### Crystals of four elements screened by Debye temperature

Among 15 crystals of four elements, a crystal with a Debye temperature of 453.9 K, within 10.0 K, was sought. Candidates were calculated one after another with SevenNet-0 in SevenNet 0.13.0. Earlier calculations had already given the volume per atom of every candidate. These values were as follows.

| candidate | structure | volume per atom (Å³) |
|---|---|---|
| Al6CoNiRu4 | Cmmm | 13.1 |
| ZrHfSn2O8 | P-1 | 12.9 |
| LaLuTa2O8 | P-1 | 13.0 |
| Ti2GaFeCo2 | Cmcm | 13.0 |
| Hf2Nb2SiN5 | Immm | 10.7 |
| Sm2NbVO8 | I-4 | 13.2 |
| La2LuY3O9 | P3m1 | 14.6 |
| ZrHf2NbO8 | P-42m | 11.3 |
| ScGaAu2O4 | P-3m1 | 13.4 |
| MgAl4CdO8 | F-43m | 10.3 |
| ZnCd2HgS4 | P1 | 24.9 |
| NaNiCuS2 | P3m1 | 16.8 |
| La4TeSO4 | Cmmm | 21.3 |
| Si3Ge2SnC2 | Pm | 16.6 |
| Al2Ga5Sb4P3 | R3m | 25.7 |

Since earlier results for crystals of four elements had mostly paired a larger volume per atom with a lower Debye temperature, this relation was used to pick the next candidate.

1. MgAl4CdO8 was calculated first and gave 608.4 K.
2. This was too high, so a crystal with a larger volume per atom came next: NaNiCuS2, with 16.8 Å³. It gave 257.4 K.
3. A linear estimate through the last two results suggested a volume per atom near 13.2 Å³. The nearest remaining candidate, Sm2NbVO8 at 13.2 Å³, yielded 349.7 K.
4. This was too low, so a crystal with a smaller volume per atom came next: ZrHf2NbO8, with 11.3 Å³. It gave 325.7 K.
5. The result for ZrHf2NbO8 moved away from the target, against the rule of thumb, so the volume per atom was not all that counted. The search went on. Since the value was below the target, the search moved to a smaller volume per atom with Hf2Nb2SiN5, at 10.7 Å³, which gave 455.8 K.

This crystal was the one sought, and no further candidates were examined.